I want to find which of 16 crystals that contain indium has a band gap of 1.56 eV, within 0.07 eV. I calculate the band gap one candidate at a time with PW91 in SIESTA. Before these calculations I relaxed the structures with PBE. Below are the candidates with their known mean atomic mass.

| candidate | mean atomic mass (u) |
|---|---|
| Sc2AlInO6 (R3) | 32.77 |
| InAs (zinc blende) | 94.87 |
| InTe (rock salt) | 121.21 |
| MgIn2Se4 (spinel) | 81.40 |
| Mn2In8NiCu (P422) | 95.89 |
| In2O3 (Ia-3) | 55.53 |
| Ga3InO6 (Cm) | 42.00 |
| ScAl2GaIn2N6 (Cm) | 40.19 |
| AlInSbAs (R3m) | 84.62 |
| In3BiO6 (R3) | 64.94 |
| Ga2InN3 (Cmc2_1) | 49.38 |
| AlGaIn2S6 (R3) | 51.87 |
| LuInCu2 (Heusler) | 104.22 |
| Al3In3Ni4 (P2/m) | 66.02 |
| Mn2In8CuAu (P422) | 107.41 |
| Al3GaIn4N8 (Cm) | 45.13 |

For crystals that contain indium, earlier results suggest that the band gap is mostly smaller when the mean atomic mass is higher. I pick the next candidate with this in mind.

The first run, on InAs, gives 0.00 eV.

To bring the value up I go to a lower mean atomic mass: Ga2InN3 at 49.38 u gives 0.92 eV.

That is too low, so I take a crystal with a lower mean atomic mass: Sc2AlInO6, with 32.77 u. It gives 3.59 eV.

Going by a straight line through the last two results, the target lies near a mean atomic mass of 45.40 u. The closest remaining candidate is Al3GaIn4N8, at 45.13 u, which gives 0.79 eV.

Drawing a straight line through the two most recent results, the target corresponds to a mean atomic mass of roughly 41.73 u. Of the candidates left, Ga3InO6 (42.00 u) is nearest, and its result is 1.54 eV.

So this is the one, found after five runs.